## Locating the strain along [001] under uniaxial stress at which Cu4AuPd3 (Pmm2) reaches the wanted mean nearest-neighbour distance

This search fixes the strain along [001] under uniaxial stress for which Cu4AuPd3 (Pmm2) reaches a mean nearest-neighbour distance of 2.545 Å, give or take 0.003 Å. Calculations: PBEsol, VASP 6.6.1. The setup allows runs at -3, -2, -1 and 0 % and at no other settings.

Starting point 0 %. Result: 2.585 Å. The current value is too high. Because stretching a crystal usually moves its atoms apart, the search continues with −1 % and gets 2.569 Å. The value moves toward the target but does not reach it, so we go further to −3 %: 2.526 Å. We fit a straight line to the last two runs, which hits the target near −2.1 %. The run at −2 %, closest to that, gives 2.547 Å. That lies close enough to 2.545 Å, and the search ends after four runs.